### Finding a chosen work function among films with (110) faces that contain tantalum

Among 15 films with (110) faces that contain tantalum, one is wanted with a work function of 4.88 eV, give or take 0.05 eV. The work function comes from PBEsol calculations in VASP, run for one candidate at a time. The mean nearest-neighbour distance of each candidate comes from earlier calculations and is collected in the following table.

```
candidate,crystal structure,film,mean nearest-neighbour distance (Å)
Ta3Mo3N4(110),P4mm,4.3 Å,2.08
TiTa2W2C5(110),I4/mmm,6.6 Å,2.10
TaRe2(110),I4/mmm,11.1 Å,2.64
Ti2Ta3C5(110),–,"8 Å, Ti at the surface",2.11
Ta2W(110),–,"14 Å, W at the surface",2.72
Ta(110),bcc,18.6 Å,2.80
TiTaAl2(110),Pmmm,4.6 Å,2.74
TaAlCo2(110),P4/mmm,3.9 Å,2.45
TiTaNbC3(110),I4mm,6.6 Å,2.12
Ta2NbRu3(110),P4/mmm,6.4 Å,2.63
ScTaAlGa(110),–,"7 Å, Al at the surface",2.72
Ta3Ru(110),P4/mmm,9.0 Å,2.68
CaMgTa2N4(110),–,"9 Å, Ca at the surface",2.12
TaMo(110),CsCl type,9.0 Å,2.71
HfTaB2(110),P4/mmm,9.3 Å,2.29
```

Earlier results for films with (110) faces that contain tantalum show that those with a larger mean nearest-neighbour distance mostly have a larger work function, which helps guide the choice.

A first calculation for TaAlCo2(110) yields a work function of 4.41 eV. Too low. Moving to a larger mean nearest-neighbour distance, the next choice is Ta2NbRu3(110) (2.63 Å), which yields 4.62 eV. That is below the target. Next comes ScTaAlGa(110), with a larger mean nearest-neighbour distance of 2.72 Å, and it gives 4.11 eV. Against the rule of thumb, ScTaAlGa(110) ends up further from the target. Clearly the mean nearest-neighbour distance is not the only thing that matters here, so the search continues. To bring the value up, a crystal with a larger mean nearest-neighbour distance is needed. Ta(110), with a mean nearest-neighbour distance of 2.80 Å, gives 4.85 eV. That is close enough to 4.88 eV, which makes this the crystal the search was after.